Problem: at which uniaxial strain along x does the volume per atom of Sc (hcp) reach 25.07 Å³, to within 0.05 Å³? This is answered by calculations with PBE in the unnamed plane-wave code. Only -2.5, -1, -0.5, 0 and +1.5 % may be used as settings for the runs.

Starting at 0 %, the calculation gives 24.72 Å³. The current result is too low. Given that stretching a crystal usually gives it more volume, +1.5 % is the sensible next choice, and it yields 25.09 Å³. That is close enough to the target, so we stop here. Exactly 25.07 Å³ corresponds, by interpolation, to about +1.419 %.